The aim here is to identify, among 15 crystals that contain aluminium, a crystal whose bulk modulus equals 51.2 GPa within 6.0 GPa. Candidates are calculated one after another with MACE-MPA-0 in MACE.

The candidates, together with their volumes per atom from earlier calculations, are listed below.

\begin{tabular}{lr}
\hline
candidate & volume per atom (Å³) \\
\hline
Sc3AlGa2N6 (C2/m) & 10.718 \\
Al3In2As5 (C2) & 25.613 \\
GaAlSb2 (P-4m2) & 29.845 \\
LuAl3 (P6\_3/mmc) & 18.692 \\
Al3Ga2SbAs4 (R3m) & 24.527 \\
Al4CuIr (I422) & 15.345 \\
MgAl7 (P-6m2) & 17.176 \\
Ga3AlAs4 (P-43m) & 23.597 \\
ScAl2Sb3 (P-6m2) & 24.154 \\
LuScAl2O6 (P4/mmm) & 9.699 \\
Al10CoMo (R-3) & 14.749 \\
Al2GaN3 (Cmc2\_1) & 11.015 \\
Al3In3Ni4 (P2/m) & 16.000 \\
TiNbAl4 (Amm2) & 15.925 \\
TaAlN2 (P3m1) & 11.804 \\
\hline
\end{tabular}

In earlier results for crystals that contain aluminium, the volume per atom and the bulk modulus mostly move in opposite directions, those with a larger volume per atom having a lower bulk modulus. This serves as a guide to the choice.

1. The first calculation, for Al2GaN3, gives a bulk modulus of 174.4 GPa.
2. To lower the result, the search moves to a larger volume per atom, selecting ScAl2Sb3 (24.154 Å³). The value obtained is 52.6 GPa.

This crystal thus satisfies the criterion, and the search ends here.